At which thickness of a hydrogen-capped film with (110) faces does the band gap of SiGe (zinc blende) reach 0.892 eV, within 0.040 eV? PBE calculations in VASP answer this. The accessible settings are limited to 4, 7.9, 11.9 and 15.8 Å.

The search starts at 7.9 Å, which gives 1.269 eV. Above the target, and with one run the way to go is unclear. The run at 11.9 Å gives 1.021 eV. Still short of the target after a step in the right direction. Going on to 15.8 Å gives 0.916 eV. That result meets the target of 0.892 eV within the tolerance. The search stops after three runs.